### How to pick, from indium-doped crystals, a crystal with a given substitution energy

Suppose we need a crystal with a substitution energy of 1.043 eV, within 0.100 eV, and we have 12 indium-doped crystals to choose from. The substitution energy is calculated with PBE in the unnamed plane-wave code, one candidate at a time. We can draw on earlier calculations here, since they give the distance to the site's neighbours of every candidate. The table that follows summarizes them.

```
candidate    crystal structure                      defect  mean distance to neighbours (Å)
Y2ZnPt                  P4/mmm  In-doped, cell of 32 atoms                           3.3340
Co2Ni2Si7Ge               Fmm2  In-doped, cell of 24 atoms                           2.5086
SiGe3                     P2/m  In-doped, cell of 32 atoms                           2.5926
AlCu                      C2/m  In-doped, cell of 30 atoms                           2.8355
Ti2Ta2Si3Ge                 Pm  In-doped, cell of 32 atoms                           2.8280
Hf6NiSb2                 P-62m  In-doped, cell of 27 atoms                           3.0009
CuPdSi2Ge2                 R3m  In-doped, cell of 24 atoms                           2.8495
SiGe11                    P3m1  In-doped, cell of 48 atoms                           2.6013
WSiC2                   P6_3mc  In-doped, cell of 32 atoms                           2.2028
ZnAg6Si                   Pmm2  In-doped, cell of 32 atoms                           2.9665
MgGa2O4                   Imma  In-doped, cell of 56 atoms                           2.0651
CaMnF4                  I4/mcm  In-doped, cell of 24 atoms                           2.4588
```

For indium-doped crystals, earlier results suggest that a larger distance to the site's neighbours usually goes together with a lower substitution energy. This gives us a useful hint about which candidate to try next.

1. For In-doped ZnAg6Si, the first candidate, the result is 0.191 eV.
2. That falls short of the target, so we move to a smaller distance to the site's neighbours and calculate In-doped AlCu (2.8355 Å). The result is 0.649 eV.
3. Estimate by straight line: distance to the site's neighbours ≈ 2.7228 Å. Next In-doped Ti2Ta2Si3Ge (2.8280 Å): 0.992 eV.

This crystal therefore meets the target of 1.043 eV within the tolerance, and the search stops after three runs.